For Co2Cu2PtIr (P3m1), we seek the strain along [0001] under uniaxial stress that brings the density to 13.59 g/cm³, allowing a deviation of 0.01 g/cm³. The values come from SevenNet 0.13.0 calculations with SevenNet-l3i5. Calculations are available at 0, +0.5, +1 and +1.5 % and at no other settings.

Starting at +0.5 % gives a value of 13.66 g/cm³.

It is known that stretching a crystal usually lowers its density. Given a value that is too high, the search turns to +1.5 %, where the result is 13.59 g/cm³.

Here the result agrees with the target of 13.59 g/cm³ to within the tolerance, and the search closes after two runs.